Which pressure gives ZrHfMo4 (F-43m) the wanted lattice parameter a

The task was to set the pressure so that ZrHfMo4 (F-43m) had a lattice parameter a of 7.435 Å, within 0.008 Å. Calculations with PBE in SIESTA 5.4.2 answered it. The available settings were 0, 5, 10 and 15 GPa. No others could be used.

At 0 GPa, the first run gave 7.603 Å. Pressure usually shortens the lattice parameters. The value so far was too high, so this fixed the side to search. We ran 5 GPa and obtained 7.542 Å. Fitting a straight line to the last two points gave about 13.8 GPa. At 15 GPa, the nearest available setting, the value was 7.435 Å. This lay within the tolerance of the target, so we stopped.